A target volume per atom and where to find it among crystals that contain silver

The goal is a volume per atom of 22.45 Å³, within 0.60 Å³, found among 11 crystals that contain silver. The volume per atom of each candidate is calculated in turn with PBEsol in Quantum ESPRESSO.

The mean atomic mass of every candidate is already known and listed below.

| candidate | structure | mean atomic mass (u) |
|---|---|---|
| LiFeNi3AgO8 | R3m | 33.9 |
| AlNiCuAg | P4mm | 64.3 |
| Al3Cu2AgO6 | C2/m | 34.3 |
| GaAgSO | P3m1 | 56.4 |
| AgInTe2 | P3m1 | 119.5 |
| In3Ag2 | P-3m1 | 112.0 |
| AgSe | zinc blende | 93.4 |
| Na2Cu3AgCl6 | P31m | 46.4 |
| NbAg | Pmma | 100.4 |
| TiAg | P4/nmm | 77.9 |
| CdAg2Sn | Pm | 111.7 |

We can use a trend seen before in crystals that contain silver: a higher mean atomic mass mostly comes with a larger volume per atom. It points to the next candidate.

1. The first candidate is LiFeNi3AgO8. Its volume per atom comes out at 9.90 Å³.
2. That is too low, so next is a crystal with a higher mean atomic mass. This is NbAg, at 100.4 u, and it gives 16.87 Å³.
3. That is below the target. A crystal with a higher mean atomic mass should help, so AgInTe2 (119.5 u) is next, giving 33.36 Å³.
4. Drawing a straight line through the last two results, the target should lie near a mean atomic mass of 106.9 u. The closest remaining candidate is CdAg2Sn (111.7 u), which gave 19.24 Å³.
5. The linear estimate is a mean atomic mass of about 113.5 u. In3Ag2, whose mean atomic mass is 112.0 u, comes nearest and gives 22.19 Å³.

That fits the target of 22.45 Å³. The crystal is found after five runs.